The task is to determine the biaxial strain in the (010) plane that brings the density of W3MoS8 (Imm2) to 7.522 g/cm³ within 0.020 g/cm³. All runs use LDA in SIESTA. Only the settings -3, -2, -1 and 0 % can be run.

At −3 %, the first result is 7.780 g/cm³.

The current value is too high. Since stretching a crystal usually lowers its density, the next run uses −1 %. It gives 7.533 g/cm³. The result meets the target of 7.522 g/cm³ within tolerance. The search ends after two runs.